For Al2GaAs3 (I-4m2), the aim was to find the strain along [001] under uniaxial stress at which the volume per atom reaches 22.905 Å³, to within 0.010 Å³. The calculations were made with PBEsol in GPAW 26.7.0. As it stands, we can compute results at -1, 0, +1 and +2 % and at no other settings.

The first run, at 0 %, gave 22.988 Å³. With the result too high, I relied on the fact that stretching a crystal usually gives it more volume. That points towards -1 %, which gave 22.911 Å³. With this result the target is met within the tolerance, after two runs.